We require a crystal, from 12 crystals of the WC type, whose volume per atom is 10.3 Å³ (tolerance 0.7 Å³). Each candidate is calculated in turn with MACE 0.3.16 at the MACE-MPA-0 level.

The mean atomic mass of each candidate is already known and is listed below.

```
candidate  mean atomic mass (u)
AlN                          20
ZrS                          62
InSb                        118
GaSb                         96
LuTe                        151
NiAu                        128
FeNi                         57
MoB                          53
HfAl                        103
CuPt                        129
NbS                          62
BiP                         120
```

Past results for crystals of the WC type suggest that a higher mean atomic mass mostly means a larger volume per atom, and this is used to guide the search.

The first candidate is BiP, with a volume per atom of 25.2 Å³.

The value exceeds the target. We therefore moved to MoB, whose mean atomic mass is lower at 53 u, and obtained 11.3 Å³.

Since the value is too high, the search moves to a lower mean atomic mass and takes AlN (20 u), which yields 9.1 Å³.

Outcome: no match found. The guiding rule, taken together with the results so far, places the mean atomic mass of the required crystal between 20 u and 53 u. No untried candidate lies in that interval. Closest result recorded: MoB, with 11.3 Å³.